## Finding the right shear strain between [001] and [110] for a target mean nearest-neighbour distance in Ir (fcc)

My question here is simple: what shear strain between [001] and [110] brings the mean nearest-neighbour distance of Ir (fcc) to 2.6715 Å, give or take 0.0030 Å? To find out, I ran PBE calculations in VASP. I could only run the calculations at 0, +2.25, +4.5 and +6.75 %, so the answer has to come from those settings.

At 0 %, the result is 2.7381 Å. At the edge of the available range, the first setting gives a value above the target. The search is thus restricted to one side. Setting +4.5 % is tried next and yields 2.6947 Å. Fitting a straight line to the last two runs points to about +6.9 %. The nearest setting, +6.75 %, gives 2.6731 Å. Since this is within the tolerance, there was no need for another run.